At which pressure does the lattice parameter c of SiO2 (P3_221) come to 5.3815 Å, within 0.0100 Å? Calculations with PET-OMat-S, performed in UPET 0.3.1, are used to answer this. Calculations are available only at the following settings: 0, 4, 8 and 12 GPa.

At 0 GPa, the initial run gives 5.5048 Å. At this stage the result is too high. It is known that pressure usually shortens the lattice parameters. The search therefore moves to 8 GPa, where the value is 5.2978 Å. Using a linear estimate from the last two runs, the target lies at about 4.8 GPa. The nearest available setting, 4 GPa, gives 5.3761 Å. This satisfies the tolerance, and the search is concluded.

The table below lists each run described above, in the order performed.

| pressure (GPa) | c (Å) |
|---|---|
| 0 | 5.5048 |
| 8 | 5.2978 |
| 4 | 5.3761 |